### Selection among crystals that contain hydrogen by maximum zone-centre phonon frequency without LO shift

The aim is to identify which of 15 crystals that contain hydrogen has a maximum zone-centre phonon frequency without LO shift of 576.12 cm⁻¹, within 60.00 cm⁻¹. The maximum zone-centre phonon frequency without LO shift is calculated for one candidate at a time, using PBE in GPAW. The table below lists the previously calculated volume per atom for each of the candidates.

| candidate | structure | volume per atom (Å³) |
|---|---|---|
| Cs2HF | R-3m | 30.7 |
| SrReH9 | P6_3/mmc | 9.2 |
| CsRbH2 | R-3m | 30.4 |
| CsH | CsCl type | 28.5 |
| TiH2 | fluorite | 7.2 |
| CaReH9 | P6_3/mmc | 8.3 |
| Li2HCl | P4/mbm | 14.0 |
| CaMgH4 | P2_1/m | 10.7 |
| Rb2KScH6 | Fm-3m | 19.3 |
| BaScGeH | P-6m2 | 23.1 |
| SrGaGeH | P3m1 | 19.8 |
| K2HCl | R-3m | 27.7 |
| CrH2 | fluorite | 5.8 |
| YHF | half-Heusler | 13.2 |
| RbNaHI | P4mm | 35.1 |

Among crystals that contain hydrogen, a larger volume per atom has mostly been found together with a lower maximum zone-centre phonon frequency without LO shift in earlier results, and the search is directed accordingly. Starting with Li2HCl, the result obtained is 897.57 cm⁻¹. This is too high, so a crystal with a larger volume per atom is chosen next: SrGaGeH, with a volume per atom of 19.8 Å³. It gives 1093.00 cm⁻¹. The result for SrGaGeH moved away from the target, contrary to the rule of thumb, which shows that the volume per atom is not the only factor. The search continues. Since the result exceeds the target, the next candidate should have a larger volume per atom. CsH, at 28.5 Å³, is selected and yields 291.96 cm⁻¹. From the last two results, a linear estimate indicates a volume per atom of approximately 25.4 Å³. The next candidate is therefore BaScGeH (23.1 Å³), with the result 738.92 cm⁻¹. A linear estimate from the two most recent results puts the target near a volume per atom of 25.1 Å³. The nearest remaining candidate is K2HCl (27.7 Å³), which yields 579.91 cm⁻¹. This is the crystal that was sought, and the search concludes here.